For SiGe (wurtzite), we look for the thickness of a hydrogen-capped film with (10-10) faces that brings the electron affinity to 3.51 eV, to within 0.01 eV, using PBE calculations in VASP 6.6.1. Structure relaxation was done separately, with PBEsol, ahead of the calculations reported here. Runs can be done only at 6.8, 10.2, 13.6 and 16.9 Å, and at no other settings.

Run one is at 16.9 Å and comes out at 3.66 eV.

Run one used an extreme setting, and its value was too high. That leaves settings on one side only, and 10.2 Å comes next, giving 3.59 eV.

The last step went the right way but not far enough, so the next run goes further, to 6.8 Å. It gives 3.51 eV.

That is within tolerance of the target, so the search stops here after three runs.

The table that follows gathers the runs described above, listed in the order they were made.

```
thickness (Å)  electron affinity (eV)
16.9                             3.66
10.2                             3.59
6.8                              3.51
```